A wanted longitudinal speed of sound and where to find it among crystals of space group Imma

Using PET-MAD-S 1.6+D3(BJ) in UPET, we calculate the longitudinal speed of sound of 8 crystals of space group Imma one at a time until we find one that reaches 2.2 km/s within 0.1 km/s. Each candidate's volume per atom is already available from earlier calculations, and the table below sets these values out.

| candidate | volume per atom (Å³) |
|---|---|
| LiBiTeO6 | 15.45 |
| HfSnS4 | 22.89 |
| LiWBiO6 | 15.71 |
| ZnCdGeS4 | 19.87 |
| Si2SnN4 | 9.76 |
| LiMoBiO6 | 15.67 |
| LiBiI4 | 36.99 |
| ZnCdSiS4 | 19.10 |

Since earlier results for crystals of space group Imma mostly pair a larger volume per atom with a lower longitudinal speed of sound, we can use the volume per atom to steer the search among these candidates.

Beginning with LiWBiO6, we find a longitudinal speed of sound of 5.8 km/s.

Since the result is too high, HfSnS4 comes next. Its volume per atom of 22.89 Å³ is larger. The calculation gives 4.0 km/s.

As the last result is too high, we pick LiBiI4, whose volume per atom of 36.99 Å³ is larger, and find 2.2 km/s.

The result lies close enough to the target of 2.2 km/s, and this crystal is therefore the one sought.